Search among films that contain arsenic for a target electron affinity

Among 9 films that contain arsenic, one with an electron affinity of 4.33 eV within 0.03 eV is sought. PBE calculations in SIESTA treat one candidate at a time. The geometries were relaxed with r2SCAN prior to these calculations.

For each candidate, the band gap is known from earlier calculations:

```json
[
  {"candidate": "In3AsP2(100)", "crystal structure": "Imm2", "film": "6.3 Å", "band gap (eV)": 0.7},
  {"candidate": "AlGa2Sb2As(11-20)", "crystal structure": "P3m1", "film": "4.2 Å", "band gap (eV)": 1.5},
  {"candidate": "IrAs2(010)", "crystal structure": "P2_1/c", "film": "6.1 Å", "band gap (eV)": 0.5},
  {"candidate": "Al2AsP(110)", "crystal structure": "Pmn2_1", "film": "6.8 Å", "band gap (eV)": 1.8},
  {"candidate": "AlGaIn4As6(010)", "crystal structure": "Cm", "film": "18.9 Å", "band gap (eV)": 0.6},
  {"candidate": "AlAs(110)", "crystal structure": "zinc blende", "film": "18.1 Å", "band gap (eV)": 1.0},
  {"candidate": "Al4GaSb4As(010)", "crystal structure": "Cm", "film": "6.5 Å", "band gap (eV)": 0.2},
  {"candidate": "AlIn2SbAs2(010)", "crystal structure": "Imm2", "film": "8.6 Å", "band gap (eV)": 0.8},
  {"candidate": "GaInBiAs(11-20)", "crystal structure": "R3m", "film": "13.2 Å", "band gap (eV)": 0.3}
]
```

Within films that contain arsenic, earlier data link a larger band gap with a smaller electron affinity in most cases. This guides the choice, and the rule is not applied beyond films that contain arsenic. Starting with IrAs2(010), the calculated electron affinity is 4.49 eV. The result exceeds the target. Next is In3AsP2(100), whose band gap is larger at 0.7 eV, and it gives 4.34 eV. This crystal is the one sought, and the search ends after two runs.